Calculations with r2SCAN+rVV10 in VASP are used, one candidate at a time, to find which of 10 point defects in crystals that contain platinum has a change in volume per atom of -3.2 % to within 0.2 %. For each candidate, the distance to the site's neighbours is already known from earlier calculations and is given in the following table.

| candidate | crystal structure | defect | mean distance to neighbours (Å) |
|---|---|---|---|
| In7Pt3 | Im-3m | 7.14% Hg | 2.846 |
| PdPt3 | Cu3Au type | 25% Cd | 2.804 |
| PtTeSe | P3m1 | Br-doped, cell of 27 atoms | 2.765 |
| FeCoNiPt | P2/m | 25% Zn | 2.617 |
| NiPtSi2 | Pmn2_1 | 25% In | 2.808 |
| Pt4Se7S | Pm | 7.14% As | 2.507 |
| ZrPtTeS3 | P3m1 | 16.7% As | 2.474 |
| PtTe | R-3m | Au-doped, cell of 28 atoms | 2.726 |
| PtSn2Se5S | Cm | 20% As | 2.637 |
| PtSeS | P3m1 | 8.33% N | 2.187 |

Earlier results for point defects in crystals that contain platinum show that those with a larger distance to the site's neighbours mostly have a larger change in volume per atom. This guides the choice among the candidates. With NiPtSi2 with 25% In as the first candidate, the result is 10.5 %. To bring the value down, the next candidate is PtSeS with 8.33% N, whose distance to the site's neighbours is smaller at 2.187 Å. The result is -3.5 %. The result is too low, so the next candidate should have a larger distance to the site's neighbours: Pt4Se7S with 7.14% As, at 2.507 Å, which gives -3.1 %. Since the result is close enough to the target of -3.2 %, this is the crystal sought, found after three runs.